This part records a search among 13 crystals that contain barium for an elastic constant C33 of 96.2 GPa, within 9.0 GPa. Each candidate was calculated on its own with MACE-MPA-0 in MACE.

Each candidate's formation energy is known from earlier calculations and is given in the following table.

```
candidate             formation energy (eV/atom)
Ba3ZrHf2O9 (P4/mmm)                        -3.48
BaTaPO2 (P4/mmm)                           -2.10
BaZrSeO2 (P4/mmm)                          -2.56
Ba4CaSn5O15 (P4/mmm)                       -2.31
BaPbSO2 (P4/mmm)                           -1.40
Ba2TiTe4 (I4/mmm)                          -1.28
BaSrBiSb5 (P4/mmm)                         -0.42
BaAgBi (P6_3/mmc)                          -0.67
Ba3ZrNb2O9 (P-3m1)                         -3.05
BaBiAsO6 (P312)                            -1.70
BaAl2SiPb (P3m1)                           -0.17
BaGeSO2 (P4/mmm)                           -1.54
Ba2TaIrO6 (P4/mmm)                         -2.44
```

Among crystals that contain barium, the earlier calculations mostly pair a higher formation energy with a lower elastic constant C33. I applied this rule only to crystals that contain barium when choosing the next candidate.

1. The first candidate was BaAl2SiPb. Its elastic constant C33 came out as 52.6 GPa.
2. Too low. I picked BaSrBiSb5 next, with a lower formation energy of -0.42 eV/atom, and obtained 52.6 GPa.
3. To bring the value up, I turned to a crystal with a lower formation energy. That was BaAgBi, at -0.67 eV/atom, which gave 34.6 GPa.
4. BaAgBi did not follow the rule of thumb: its result moved away from the target. So the formation energy is only part of the picture, and the search continued. To bring the value up, I turned to a crystal with a lower formation energy. That was Ba2TiTe4, at -1.28 eV/atom, which gave 71.5 GPa.
5. From a linear estimate through the last two results, the target lies near a formation energy of -1.69 eV/atom. The closest remaining candidate is BaBiAsO6, at -1.70 eV/atom. It gave 93.8 GPa.

This crystal is the one I was looking for, so the search ends here.